Among 12 crystals of space group P-3m1, we look for a formation energy of -1.813 eV/atom within 0.100 eV/atom. Candidates are run one after another with SevenNet-0 in SevenNet 0.13.0.

Earlier calculations give the mean nearest-neighbour distance of each candidate, listed below.

```
candidate,mean nearest-neighbour distance (Å)
ScInCu2O4,1.93
Cd2SnSe3,2.90
TaNb2N3,2.16
Al3Ag,2.80
TaMoN2,2.21
ZrHf2O6,2.20
CoNiAsP,2.32
NiAgSn2,2.66
BaSr2Hf3O9,2.24
Co2IrSi6,2.31
Sc2InN3,2.26
NiMo2,2.70
```

Among crystals of space group P-3m1, a larger mean nearest-neighbour distance has mostly gone with a higher formation energy in earlier results, and the search uses this as a guide. For Co2IrSi6, the first candidate, the result is -0.472 eV/atom. The value lies above the target. Next is ScInCu2O4, whose mean nearest-neighbour distance of 1.93 Å is smaller, and it gives -1.791 eV/atom. With this result, the crystal that was looked for is found after two runs.